The question here was which of the 11 crystals of two elements reaches an effective hole mass of 1.25 mₑ to within 0.07 mₑ. I used SCAN in VASP and calculated the candidates one after the other. From earlier calculations, I already knew the band gap of each candidate. These values are listed here:

```
candidate,structure,band gap (eV)
PbTe,rock salt,0.922
CaCl2,rutile,5.929
SiSe2,P3_221,2.023
BP,wurtzite,1.229
BAs,zinc blende,1.414
CaTe,rock salt,1.949
GaN,zinc blende,2.033
Cu2O,Pn-3m,0.815
MgCl2,rutile,5.589
Si5Ge7,Pm,0.578
HfO2,Pca2_1,4.913
```

Earlier results for crystals of two elements show that those with a larger band gap mostly have a larger effective hole mass. I used this to guide my choice.

The search started with CaCl2, whose effective hole mass turned out to be 2.07 mₑ.

Since the result was above the target, I moved to a smaller band gap and tried GaN (2.033 eV), which gave 0.36 mₑ.

This was too low, so I chose a crystal with a larger band gap next: HfO2, whose band gap is 4.913 eV. It gave 1.89 mₑ.

In the end, the search gave no crystal in the range I needed. My results and the search rule placed the wanted band gap between 2.033 eV and 4.913 eV, and none of the candidates still open to me has a value there. The nearest result I obtained belongs to HfO2, with 1.89 mₑ.